At what biaxial strain in the (110) plane does the minimum direct gap of SnO2 (rutile) come to 1.513 eV, within 0.040 eV? To answer this, we carried out r2SCAN calculations with VASP. The setting can take only the values -2, -1, 0, +1 and +2 %, and no other values were available for the calculations.

Starting at 0 %, we obtain 1.733 eV. The value is above the target. Since one run alone cannot tell us which way to go, we tried +1 % next and obtained 1.527 eV. This value is close enough to the target of 1.513 eV, and no further runs are needed.